## Pressure needed for a given lattice parameter c in CoSbS (Pmn2_1)

This entry records a search for the pressure at which CoSbS (Pmn2_1) attains a lattice parameter c of 5.791 Å to within 0.004 Å, using PET-OMat-S in UPET. Calculations for this entry are available only at 0, 2.5, 5 and 7.5 GPa.

The first run, at 0 GPa, gives 5.855 Å. Given that pressure usually shortens the lattice parameters, a result that is too high calls for a move toward 5 GPa. The run there gives 5.794 Å. The value is close enough to the target of 5.791 Å, which ends the search after two runs.